Adjusting pressure to reach a specified volume per atom in H2C6S2I2O (P-1)

Which pressure gives H2C6S2I2O (P-1) a volume per atom of 15.21 Å³, to within 0.20 Å³? This is determined by calculations with rVV10 in VASP. The available settings are 0, 2, 4 and 8 GPa, and runs at any other setting are not possible.

Starting at 0 GPa gives 16.66 Å³. Because pressure lowers the volume per atom, a value that is too high calls for a move toward 4 GPa. That run gives 14.42 Å³. A linear estimate from the last two runs puts the target near 2.6 GPa. The next run is at 2 GPa, the closest setting available, and gives 15.25 Å³. This matches the target within tolerance. Three runs in total.